I looked for the share of Ta replaced by Nb at which LiTaO3 (R3c) has a mean nearest-neighbour distance of 1.9551 Å, within 0.0020 Å. The runs used PBE in VASP. Keep in mind that the settings are limited to 0, 25, 50, 75 and 100 %.

At 75 %, the result was 1.9321 Å. The value was too low. With one point I didn't know the direction, so I tried 25 %. That gave 1.9481 Å.

A linear estimate from the last two runs puts the target near 3 %. I used 0 %, the closest setting available. The result was 1.9559 Å. This lies within the tolerance of the target. The search took three runs.